The task is to find which of 13 crystals of space group Imm2 has a minimum direct gap of 2.80 eV, within 0.10 eV. The minimum direct gap is calculated for one candidate at a time with LAK in VASP. The relaxation of the structures was carried out with r2SCAN, before the calculations reported here.

To guide the choice, here is the mean atomic mass of every candidate, known before the search.

```
candidate   mean atomic mass (u)
Al3In2As4P                  64.1
MgSc2HfO6                   38.9
Al3Ga2As4P                  55.1
Cd3Te2Se                   111.9
B3P2N                       18.1
Zn3Sn2O5                    51.4
In5As4P                     90.5
In3As2P                     87.5
Mg2Zn3O5                    32.5
Al4GaSb5                    78.6
CsRbSnI5Br                 116.8
Mg7SeS6                     31.5
NaNO2                       17.2
```

To choose the next candidate, the workflow relies on earlier results for crystals of space group Imm2: in these, a higher mean atomic mass mostly comes with a smaller minimum direct gap. We start with Al4GaSb5, which gives 1.71 eV. The target lies above this result, so the search continues with Zn3Sn2O5, which has a lower mean atomic mass of 51.4 u. It yields 2.48 eV. Drawing a straight line through the last two results, we expect the target near a mean atomic mass of 40.1 u. The closest remaining candidate is MgSc2HfO6 at 38.9 u, which gives 3.72 eV. After three runs, the workflow stops without finding a suitable crystal. The earlier results and the search rule point to a mean atomic mass between 38.9 u and 51.4 u. No candidate left to try lies in that interval, and the nearest value we obtained was 2.48 eV, for Zn3Sn2O5.